Search over the share of O replaced by Se for a desired density of Cu2O (Pn-3m)

The target is a density of 6.2 g/cm³ for Cu2O (Pn-3m), to within 0.1 g/cm³. Runs with r2SCAN in the unnamed plane-wave code at different values of the share of O replaced by Se are used to locate it. The calculations are restricted to the following settings: 0, 25, 50, 75 and 100 %.

The first run, at 25 %, gives 5.8 g/cm³. This is too low, and a single run does not show which way to go. A second run at 0 % gives 6.2 g/cm³. The search is therefore complete after two runs.